**A target volume per atom among crystals that contain oxygen**

Among 11 crystals that contain oxygen, we look for a volume per atom of 8.36 Å³ within 0.30 Å³, computing each candidate with PET-MAD-S 1.6 in UPET.

For each candidate we already know the mean atomic mass, given below:

| candidate | structure | mean atomic mass (u) |
|---|---|---|
| NaScHf2O6 | Pmm2 | 52.1 |
| BaCaTi2O6 | Fm-3m | 36.9 |
| HfPbO3 | cubic perovskite | 86.7 |
| InCuO2 | R3m | 52.6 |
| SnO2 | Pbcn | 50.2 |
| Ba2GeO4 | I4/mmm | 58.8 |
| Ba2ZrTiO6 | Pmm2 | 51.0 |
| MgTi2ZnO6 | R3 | 28.1 |
| AlHO2 | Pnnm | 15.0 |
| Li8PtO6 | R-3 | 23.1 |
| La2YO2 | I4/mmm | 79.7 |

For crystals that contain oxygen, earlier results link a higher mean atomic mass with a larger volume per atom in most cases. The next choice relies on this. We begin with MgTi2ZnO6 and find 10.26 Å³. This is too high, so we take a crystal with a lower mean atomic mass next: Li8PtO6, whose mean atomic mass is 23.1 u. It gives 8.35 Å³. With its value inside the tolerance around the target of 8.36 Å³, this crystal completes the search after two runs.